This problem asks for the strain along [0001] under uniaxial stress that brings the volume per atom of HfWN2 (P-6m2) to 10.84 Å³, within 0.01 Å³. Each run is a PBE calculation in VASP. Calculations can be carried out only at the following settings: -2.4, -1.6, -0.8 and 0 %.

A first run is made at 0 %. It gives 10.95 Å³. It is known that stretching a crystal usually gives it more volume. As the value so far is too high, the next setting lies on the side this indicates, and the run at -0.8 % gives 10.91 Å³.

Drawing a straight line through the last two points puts the target near -2.20 %. The next run is therefore made at -2.4 %, the nearest available setting, and gives 10.84 Å³. The target is thus met within the tolerance, and the search concludes after three runs.

The following table records each of the runs described above, in the order in which they were made.

```
strain (%),volume per atom (Å³)
0,10.95
-0.8,10.91
-2.4,10.84
```